# Finding the strain along [001] under uniaxial stress at which GaAlAs2 (P-4m2) reaches a target minimum direct gap

For GaAlAs2 (P-4m2), the strain along [001] under uniaxial stress is sought at which the minimum direct gap comes to 0.98 eV, with a tolerance of 0.01 eV. Each run is an LDA calculation in GPAW. Calculations are available only at -1, 0, +1 and +2 %.

The search starts at 0 %, where the result is 1.05 eV. The value exceeds the target, but one run alone does not reveal the direction to go. A second run at -1 % gives 1.06 eV. The direction was wrong, so the setting is changed to +1 % on the other side. There the value is 1.02 eV. Moving further in the same direction, to +2 %, gives 0.98 eV. With this result inside the tolerance, the search is complete.